We want to know at which strain along [001] under uniaxial stress the minimum direct gap of Al3InSb4 (Amm2) reaches 0.65 eV, within 0.01 eV. We answer this with PBE calculations in GPAW. Runs are available at -1, 0, +1 and +2 % and at no other settings.

The first run, at 0 %, gives 0.73 eV.

The result is higher than wanted. Which way to move is not yet known from one run, so the next calculation is at +1 %. It gives 0.69 eV.

A straight line through the last two runs reaches the target at about +2.0 %. The nearest available setting is +2 %, which gives 0.63 eV.

Since +1 % and +2 % are neighbours among the available settings and the target of 0.65 eV lies between their results, there is nothing further to try. Neither result is within the tolerance. The nearer one belongs to +2 %, at 0.63 eV. Interpolating linearly between them, the target would be met at roughly +1.7 %.